Selecting from crystals of three elements on the basis of minimum direct gap

Using GPAW 26.7.0 at the GLLB-SC level, we calculate the minimum direct gap of 14 crystals of three elements one at a time until a value of 2.89 eV, within 0.10 eV, is found. The crystal structures had previously been relaxed with r2SCAN+D3(BJ). For each candidate, the mean atomic mass is available in advance and is shown below.

```
candidate,structure,mean atomic mass (u)
NbCl3O,P-42_1m,43
ZnSn3O4,I4mm,61
Ga2SeS,P3m1,63
H3C4S,P2_1/c,10
HfSnS4,P3m1,71
Ge3Se2S4,P-1,56
WMoSe4,P-6m2,99
SbTeI,P2_1/c,125
ZrBrN,Pmmn,62
Sn2Se3S,P-3m1,84
In2SeS,Cm,85
TeH2O3,P1,30
SnSeS,P3m1,77
AlB7N8,Cm,13
```

Previous results for crystals of three elements reveal an inverse correlation: those with a higher mean atomic mass mostly exhibit a smaller minimum direct gap. This informs the order of evaluation. In2SeS is calculated first and gives 2.26 eV. With the value too low, a lower mean atomic mass is sought, and HfSnS4 (71 u) is selected. It returns 2.85 eV. The result agrees with 2.89 eV within the tolerance, so this crystal is the one sought.